## Which share of Ge replaced by Sn sets the lattice parameter a of Si3Ge3N8 (Cc) to a given value

Target: lattice parameter a of Si3Ge3N8 (Cc) equal to 8.0877 Å within 0.0300 Å, varying share of Ge replaced by Sn. Method HSE06, code unnamed. There are no runs outside 0, 33.3, 66.7, 83.3 and 100 %, so intermediate settings cannot be checked.

The initial calculation at 100 % gives 8.5117 Å. Result of the first run is too high, and it was taken at the outermost setting. The search therefore continues on the only side left, with 83.3 %, giving 8.4043 Å.

The last two runs, joined by a straight line, reach the target at roughly 34 %. At 33.3 %, the nearest possible setting, the result is 8.0946 Å. This meets the target within the tolerance. Total: three runs.

Below is the complete record of runs, in chronological order.

```json
[
  {"share replaced (%)": 100, "a (Å)": 8.5117},
  {"share replaced (%)": 83.3, "a (Å)": 8.4043},
  {"share replaced (%)": 33.3, "a (Å)": 8.0946}
]
```